The aim is to find the thickness of a film with (10-10) faces for which ZrRuP (P-62m) has a mean nearest-neighbour distance of 2.495 Å, with a tolerance of 0.001 Å. Each run is a calculation with PBEsol in VASP 6.6.1. Calculations are available only at the following settings: 5.6, 11.1, 16.7 and 22.2 Å.

We start at 22.2 Å, which gives 2.514 Å.

The first run was made at an extreme setting, and the result was above the target. Only one side of the range is left to try. With 11.1 Å the value is 2.502 Å.

We are closer but not yet there, so the next run goes further, to 5.6 Å, and gives 2.495 Å.

That is close enough to the target of 2.495 Å, and the search ends after three runs.